Adjusting pressure to reach a set lattice parameter b in NbSe2F (Amm2)

At which pressure would the lattice parameter b of NbSe2F (Amm2) come to 9.73 Å, within 0.01 Å? This was determined by PBEsol calculations in VASP 6.6.1. The workflow allowed runs at 0, 2, 4, 6 and 8 GPa and at no other settings.

Starting at 0 GPa, the calculated value was 9.91 Å. Because pressure usually shortens the lattice parameters, a result that was too high indicated which side to search next. The workflow ran 2 GPa and obtained 9.86 Å. A linear estimate from the last two runs put the target at about 7.2 GPa, so the next run was made at the nearest available setting, 8 GPa. It gave 9.69 Å. Following a straight line through the last two points, the target was expected at about 6.6 GPa. The next run, at 6 GPa, gave 9.75 Å. Between the neighbouring settings 6 GPa and 8 GPa the result crossed the target of 9.73 Å, but neither setting gave a value within the tolerance, so no setting was found. The closest was 6 GPa at 9.75 Å. On a straight line between the two results, the target was reached at about 6.7 GPa.